Screening crystals that contain tantalum by density

This search asks which of 12 crystals that contain tantalum has a density of 4.1 g/cm³ to within 0.4 g/cm³. Candidates are calculated one by one with PET-MAD-S 1.6, using UPET 0.3.1.

The mean atomic mass is already known for every candidate and is listed below.

```
candidate  structure  mean atomic mass (u)
TaWCN            R3m                 97.70
Ta3WC4          C2/c                 96.84
TaNbMo4         Cmmm                109.61
TaAl5         P6_322                 52.64
TaW             Cmm2                182.39
Hf2TaNbC4     P4/mmm                 84.86
TaMo3As4      Cmc2_1                 96.06
TiTaRe2      Heusler                150.31
Ta3Nb3Sn2       Pmm2                132.37
Li7TaO6           R3                 23.25
TaVSb2O10       Amm2                 45.39
Ta2W3CN4          Cm                 98.15
```

Earlier work on crystals that contain tantalum shows that their densities mostly grow with their mean atomic masses, so the mean atomic mass of a candidate is a fair guide to its density.

Our first choice is TaWCN, with a result of 15.1 g/cm³. This is too high, so we go to a crystal with a lower mean atomic mass: Li7TaO6, whose mean atomic mass is 23.25 u. It gives 4.2 g/cm³. The search ends here, since this crystal is the one sought.